Which of the crystals that contain carbon reaches a given Debye temperature

To find a crystal with a Debye temperature of 615.9 K, within 30.0 K, candidates from a set of 10 crystals that contain carbon are calculated one by one. The calculations use r2SCAN in GPAW 26.7.0. The table below lists the mean atomic mass of each candidate, which was known before the search began.

```
candidate    structure  mean atomic mass (u)
Si3Ge2C         Cmc2_1                    40
TiC          rock salt                    30
TaC        zinc blende                    96
In4SeC2S           I-4                    74
Sc3TlC           Pm-3m                    70
Y3TlC            Pm-3m                    97
GeSiC2            P3m1                    31
SnC7             P-43m                    25
SnC        zinc blende                    65
Si3C5            P-43m                    18
```

Among crystals that contain carbon, earlier results suggest that the Debye temperature mostly falls as the mean atomic mass rises. The search uses this to choose the next candidate.

The first candidate is Y3TlC, and its Debye temperature comes out as 369.0 K. That is below the target. The next candidate therefore has a lower mean atomic mass: Sc3TlC, at 70 u, which gives 468.9 K. Drawing a straight line through the last two points gives a mean atomic mass of roughly 30 u for the target, and the nearest remaining candidate, TiC (30 u), yields 958.4 K. By a linear estimate from the last two results, the target corresponds to a mean atomic mass near 58 u. The closest remaining candidate is SnC (65 u), which yields 486.9 K. Too low, so the next choice is Si3Ge2C, whose mean atomic mass is lower (40 u). The result is 600.8 K. This crystal meets the target of 615.9 K, which ends the search.